The mean nearest-neighbour distance of crystals of space group R-3m that contain arsenic: a screening for a specified value

Among 13 crystals of space group R-3m that contain arsenic, a crystal with a mean nearest-neighbour distance of 2.838 Å, within 0.040 Å, is sought. Candidates are calculated one after another with r2SCAN, using VASP 6.6.1.

The mean atomic mass is already known for each candidate and is listed in the following table.

```
candidate   mean atomic mass (u)
NaTaAs2                    88.45
Zn6Sb3As                   83.25
In2AsP                     83.88
Sr3As2O8                   41.59
Sc2AsTe                    73.11
GaIn4Sb4As                109.10
Zn2AsBr                    71.40
Mg6SbAs3                   49.24
Al2AsCNO                   28.48
Ta2Nb3As5                 101.52
BAs                        42.87
K3Cu3As2                   57.22
CdSnAs2                    95.24
```

The choice of the next candidate is guided by earlier results for crystals of space group R-3m that contain arsenic, in which a higher mean atomic mass is mostly accompanied by a larger mean nearest-neighbour distance. The first crystal taken up is Mg6SbAs3, and its mean nearest-neighbour distance is found to be 2.676 Å. This is below the target, so a crystal with a higher mean atomic mass is taken next. The choice is Zn2AsBr, whose mean atomic mass is 71.40 u, and it gives 2.647 Å. With Zn2AsBr, the search moved away from the target rather than toward it, in contradiction to the rule of thumb. Evidently more than the mean atomic mass is involved. The search is carried on from here. As the value is too low, a candidate with a higher mean atomic mass is selected, namely In2AsP, with 83.88 u. Its result is 2.776 Å. A straight line through the last two results puts the target at a mean atomic mass of about 89.88 u. Of the remaining candidates, NaTaAs2 comes closest (88.45 u), and it gives 2.711 Å. Contrary to the rule of thumb, the calculation for NaTaAs2 moved the result away from the target. The mean atomic mass is thus not all that matters, and further candidates are examined. Since the value falls short of the target, the next candidate should have a higher mean atomic mass. The calculation for CdSnAs2, whose mean atomic mass is 95.24 u, gives 2.828 Å. The crystal thus meets the target of 2.838 Å, and the search concludes.